Problem: find the pressure for which the density of Li4SiSnP4 (Amm2) is 2.93 g/cm³, within 0.03 g/cm³. Method: calculations with PBEsol, carried out in GPAW. Keep in mind that the crystal can be computed at 0, 3, 6 and 12 GPa only.

The first run, at 0 GPa, gives 2.75 g/cm³.

The value so far is too low. Since pressure raises the density, the next setting to try is 3 GPa, which gives 2.94 g/cm³.

Since this value lies within the tolerance, no further run is needed.